The volume per atom of H13C14S2N2 (P-1) is to be brought to 8.668 Å³, within 0.090 Å³, by choosing the pressure. Each run is an r2SCAN+D3(BJ) calculation in the unnamed plane-wave code. Calculations can only be run at the following settings: 0, 1.5, 3 and 4.5 GPa.

Starting at 0 GPa, the calculation gives 10.148 Å³. At present the value is too high. It is known that pressure lowers the volume per atom, so the search moves to 3 GPa. This gives 8.675 Å³. This falls within the tolerance, which ends the search.